I wanted to find the biaxial strain in the (001) plane at which Sr2HfTiO6 (P4/m) had a mean nearest-neighbour distance of 2.1178 Å, to within 0.0010 Å, and ran MACE-MPA-0 calculations in MACE to find it. The calculations could only be run at -1.5, -0.75, 0, +0.75 and +1.5 %.

The starting point was 0 %, and the run there gave 2.1313 Å. With the result too high, I used the fact that stretching a crystal usually moves its atoms apart to pick the side of the next step. -1.5 % gave 2.1183 Å. The result was within the tolerance, which ended the search after two runs.